**Using biaxial strain in the (001) plane to adjust the mean nearest-neighbour distance of Co5Ni (P2/m)**

Calculations with CHGNet 0.3.0 in the chgnet package are used to answer one question: at which biaxial strain in the (001) plane does Co5Ni (P2/m) reach a mean nearest-neighbour distance of 2.439 Å, within 0.002 Å? The choice is restricted. Runs are possible at -1.5, -0.75, 0, +0.75 and +1.5 %, and not at values in between.

The search begins at −0.75 %, and this run gives 2.456 Å. Here the result is too high. Since stretching a crystal usually moves its atoms apart, we can tell where to look rather than guess. The next run uses −1.5 %, and it yields 2.438 Å. That is close enough to 2.439 Å, and we can stop here.